Unnamed-code calculations with r2SCAN+D3(BJ)-ATM guide the search. The target is a maximum zone-centre vibration frequency of 461 cm⁻¹ for GeS2 (P4_2/nmc), within 4 cm⁻¹. We vary the share of Ge replaced by Sn. Our data set gives results at 0, 25, 50, 75 and 100 % only.

We begin with 100 %. This gives 387 cm⁻¹. With the first run placed at the extreme end of the range and its result too low, the search could only move in one direction. 50 % was therefore tried next, giving 432 cm⁻¹. We draw a straight line through the last two results. It hits the target near 18 %. We run at 25 %, the closest setting, and get 448 cm⁻¹. Fit a straight line to the last two points. It predicts the target at about 5 %. At 0 %, the nearest setting, we obtain 463 cm⁻¹. The result is within the tolerance, so no further run is needed.

The table lists every run above in the order it was made.

| share replaced (%) | max. vibration at Γ (cm⁻¹) |
|---|---|
| 100 | 387 |
| 50 | 432 |
| 25 | 448 |
| 0 | 463 |